The aim is to identify, among 14 crystals that contain selenium, a crystal whose shear modulus is 7 GPa within 1 GPa. Calculations with SevenNet-0 in SevenNet 0.13.0 are performed on one candidate at a time.

The table below lists the formation energy of every candidate, taken from earlier calculations.

```
candidate           formation energy (eV/atom)
Pb4SeS3 (Pm-3m)                          -0.54
GeSnSeS3 (Ima2)                          -0.30
Zn6TeSeS4 (P3m1)                         -0.70
HgCdSe2 (P3m1)                           -0.42
Mg6TeSe5 (P3m1)                          -1.18
MnCdSeS (Cm)                             -0.55
Hf2SeN2 (P-3m1)                          -1.71
Hg6TeSe5 (P3m1)                          -0.20
NaYSeS (Cm)                              -1.79
ZnCd2HgSe4 (P3m1)                        -0.53
ScInSe3 (P6_3/mmc)                       -0.99
Ca3SeO2 (P-3m1)                          -2.48
MgHfZnSe4 (C2/m)                         -1.00
Al2SeS (Pmn2_1)                          -0.70
```

Earlier results for crystals that contain selenium show that those with a higher formation energy mostly have a lower shear modulus, and this tendency guides the choice of candidates. The first candidate is Pb4SeS3, and its shear modulus comes out at 22 GPa. Since the value exceeds the target, the search turns to a crystal with a higher formation energy, namely Hg6TeSe5 (-0.20 eV/atom). The result is 8 GPa. Hg6TeSe5 meets the target with a value of 8 GPa. The search required two runs.